How to tune the lattice parameter a of BeTe (zinc blende) through the share of Te replaced by S

At which share of Te replaced by S does the lattice parameter a of BeTe (zinc blende) reach 5.2600 Å? We allow a tolerance of 0.0400 Å and find the answer with rSCAN calculations in GPAW. The settings available to us are limited to 0, 25, 50, 75 and 100 %, so the search has to stay within these values.

The first run, at 0 %, gives 5.6524 Å.

With 25 %, the next run gives 5.4620 Å. We chose this setting because the first run, made at one end of the range, gave a value that was too high, which leaves only the settings on one side.

A linear estimate from the last two runs puts the target at about 52 %. The nearest setting we can use is 50 %, which gives 5.2699 Å.

Because this is within the tolerance, the search is finished after three runs.